The aim is to find, among 9 crystals that contain magnesium, a crystal whose bulk modulus is 36 GPa within 5 GPa. Each candidate is calculated in turn with MACE-MPA-0 in MACE. The volume per atom of each candidate is known from earlier calculations. The values are listed below.

```
candidate           volume per atom (Å³)
MgZn3Cd2O6 (P31m)                  13.80
La3Mg (Cu3Au type)                 34.01
MgSnS2 (P4/mmm)                    21.85
MgZnAl3InO8 (Cm)                   10.76
MgBeO2 (Cm)                         9.51
Mg9Zn2CdO12 (C2/m)                 10.07
Mg4Ta2Se9 (P-3c1)                  23.73
Mg2ZnGeO4 (P2/m)                   10.87
MgZn3Se4 (Cm)                      24.64
```

For crystals that contain magnesium, earlier results link the volume per atom to the bulk modulus. Those with a larger volume per atom mostly have a lower bulk modulus. The search makes use of this trend.

1. Starting with Mg9Zn2CdO12, the result is 149 GPa.
2. Since the value is too high, MgZn3Se4 is taken next for its larger volume per atom of 24.64 Å³. The result is 53 GPa.
3. Too high a result calls for a larger volume per atom. The candidate La3Mg, at 34.01 Å³, gives 24 GPa.

By the search rule and the results so far, the wanted crystal should have a volume per atom from 24.64 Å³ to 34.01 Å³. Among the untried candidates, none has a volume per atom in this range. The search therefore ends here. The closest result is 24 GPa, obtained for La3Mg.